Which of 13 crystals that contain yttrium has a density of 5.2 g/cm³, within 0.2 g/cm³? To answer this, candidates are calculated one after another using r2SCAN in GPAW 26.7.0.

Each candidate's mean atomic mass is known beforehand and is given in the table below.

| candidate | structure | mean atomic mass (u) |
|---|---|---|
| KYMgH6 | P3m1 | 17.60 |
| Y3NbO7 | Cmmm | 42.87 |
| Y3InN4 | C2/c | 54.70 |
| YV6Sn6 | P6/mmm | 85.14 |
| Y3BiCl12 | Im-3m | 56.32 |
| YScGaN3 | P3m1 | 40.93 |
| Y2In3N5 | Immm | 59.23 |
| YTe | NiAs type | 108.25 |
| LuYIn6 | P4/mmm | 119.10 |
| Y5Pb3 | P6_3/mcm | 133.27 |
| YTaN2 | P6_3/mmc | 74.47 |
| Y4As2Te3 | P-6m2 | 98.70 |
| YPdSb | half-Heusler | 105.70 |

Among crystals that contain yttrium, a higher mean atomic mass has mostly gone with a higher density in earlier results. This trend is used to choose which candidate to try.

1. Starting with YTe gives a density of 6.1 g/cm³.
2. With the value above the target, a candidate with a lower mean atomic mass is needed, and Y4As2Te3 (98.70 u) gives 5.2 g/cm³.

The result is within tolerance of the target, which identifies this as the crystal sought.